## How the biaxial strain in the (110) plane is chosen to give PbSe (rock salt) a wanted strain normal to the plane

In this example, the biaxial strain in the (110) plane is sought at which the strain normal to the plane of PbSe (rock salt) reaches -1.833 %, within 0.200 %. The question is answered by calculations with HSE06 in the unnamed plane-wave code. It should be kept in mind that runs are possible at -2.4, -1.2, +1.2 and +2.4 % and at no other settings.

The first run is made at +1.2 %, and a value of -0.861 % is obtained. The result obtained so far is too high. This can be corrected by using the fact that a crystal that is stretched in a plane usually gets thinner across it. On that basis +2.4 % is chosen, giving -1.693 %. The target is therefore met within the tolerance, and the search ends here after two runs.